Task: find the biaxial strain in the (100) plane at which TaMo (Cmmm) has a volume per atom of 17.04 Å³, give or take 0.02 Å³. Each run uses PBE in GPAW. We can only run the calculations at 0, +0.75, +1.5 and +2.25 %.

To begin, we take +1.5 %. This yields 17.18 Å³.
The current value is too high. It is known that stretching a crystal usually gives it more volume. This points towards +0.75 %, which gives 17.04 Å³.
This meets the target of 17.04 Å³. We stop here.